Search over biaxial strain in the (110) plane for a target in-plane stress in Si3N4 (Fd-3m)

The search described below seeks the biaxial strain in the (110) plane at which Si3N4 (Fd-3m) has an in-plane stress of 5.944 GPa, within 1.000 GPa, with every run done with PET-OMAD-S in UPET. Runs are available at -1.6, -0.8, +0.8 and +1.6 % and at no other settings, which means the setting in question can only be one of these.

At -0.8 %, the first value obtained is -6.249 GPa.

It is known that more stretching needs more tensile stress. With the current value too low, this pointed the search toward +1.6 %, and the run there gave 11.456 GPa.

A straight line through the last two runs reaches the target at about +0.85 %, so the nearest available setting, +0.8 %, is taken next and gives 5.952 GPa.

This satisfies the tolerance, and the search is complete.